The question is which of 8 crystals that contain lithium reaches a band gap of 1.3 eV, to within 0.1 eV. Each candidate is calculated separately with LAK, using VASP. The table below lists the mean nearest-neighbour distance for each candidate. These values come from earlier calculations.

| candidate | structure | mean nearest-neighbour distance (Å) |
|---|---|---|
| LiTaO3 | R3c | 1.9392 |
| LiTaCu2Te4 | P-42m | 2.6711 |
| LiCdCl3 | cubic perovskite | 2.8224 |
| LiCuAu | Imma | 2.6795 |
| Li2AuGe | F-43m | 2.7026 |
| LiMg | P-6m2 | 3.0989 |
| Li2GeTeO6 | R3 | 1.9120 |
| LiMg | CsCl type | 2.9630 |

To decide which candidate to try, we use what is known about crystals that contain lithium. Earlier results show that those with a larger mean nearest-neighbour distance mostly have a smaller band gap.

The first calculation is for LiMg (CsCl type) and gives 0.0 eV. Too low. Following the rule of thumb, we pick LiTaCu2Te4, with a smaller mean nearest-neighbour distance of 2.6711 Å. The result is 1.3 eV. This result is within the tolerance, so this is the crystal being sought.